### Searching sheets that contain hafnium for a chosen ionisation energy

The question was which of 9 sheets that contain hafnium reaches an ionisation energy of 6.29 eV within 0.03 eV, and we answered it by calculating one candidate at a time with LDA in SIESTA 5.4.2. The crystal structures had been relaxed beforehand with r2SCAN+D3(BJ). Earlier calculations provide the band gap for the candidates, as summarised in the table.

```
candidate           form  band gap (eV)
Zr2HfSnS8   single layer          0.778
ZrHfTiS6        2 layers          0.590
Zr2Hf3SeS9  single layer          0.936
ZrHfS4          3 layers          0.979
Zr2HfTiSe8  single layer          0.168
ZrHf4Se10   single layer          0.560
HfSeS           5 layers          0.502
ZrHf2TiSe8  single layer          0.215
Hf4TiSe10   single layer          0.145
```

Among sheets that contain hafnium, a larger band gap has mostly gone with a higher ionisation energy in earlier results, and this guides which candidate to try.

We started with Hf4TiSe10, which gives 5.69 eV. The value is below the target, and the next candidate therefore has a larger band gap. For Zr2HfSnS8, with 0.778 eV, the result is 6.58 eV. A straight line through the last two results puts the target at a band gap of about 0.572 eV. Of the remaining candidates, ZrHf4Se10 (0.560 eV) comes nearest, and it gives 5.91 eV. The last two results, taken on a straight line, call for a band gap near 0.684 eV, and the best match remaining, ZrHfTiS6 with 0.590 eV, gives 6.28 eV. The target, 6.29 eV, is thus matched within the tolerance, and the search ends with this crystal after four runs.